I wanted to find out which of 11 crystals that contain sodium had a mean nearest-neighbour distance of 2.43 Å, within 0.02 Å. The candidates were calculated one at a time with revTPSS in VASP.

The known mean atomic mass of the candidates is listed in the next table.

<table>
<tr><th>candidate</th><th>structure</th><th>mean atomic mass (u)</th></tr>
<tr><td>NaMgAs</td><td>P4/nmm</td><td>40.7</td></tr>
<tr><td>Na2Ca2SbAs</td><td>Pmm2</td><td>53.8</td></tr>
<tr><td>NaLiSe</td><td>half-Heusler</td><td>36.3</td></tr>
<tr><td>NaTiS2</td><td>R-3m</td><td>33.7</td></tr>
<tr><td>NaLi2AgSe2</td><td>P-4m2</td><td>50.4</td></tr>
<tr><td>Na3TaS4</td><td>I-43m</td><td>47.3</td></tr>
<tr><td>NaSnSb</td><td>P4/nmm</td><td>87.8</td></tr>
<tr><td>Na4AsI</td><td>I4/mmm</td><td>49.0</td></tr>
<tr><td>RbNaS3</td><td>Cmc2_1</td><td>40.9</td></tr>
<tr><td>Na3SbS4</td><td>I-43m</td><td>39.9</td></tr>
<tr><td>NaLiS2</td><td>P6_3/mmc</td><td>23.5</td></tr>
</table>

Earlier results for crystals that contain sodium showed that those with a higher mean atomic mass mostly had a larger mean nearest-neighbour distance, and this was used to guide the choice of candidates.

The search began with Na3SbS4. Its mean nearest-neighbour distance came out as 2.58 Å.

Because the result was too high, the search turned to a lower mean atomic mass. NaTiS2, with a mean atomic mass of 33.7 u, gave 2.56 Å.

Since the result was above the target, I moved to a lower mean atomic mass and took NaLiS2 (23.5 u). This gave 2.44 Å.

This crystal was therefore the one sought, found after three runs.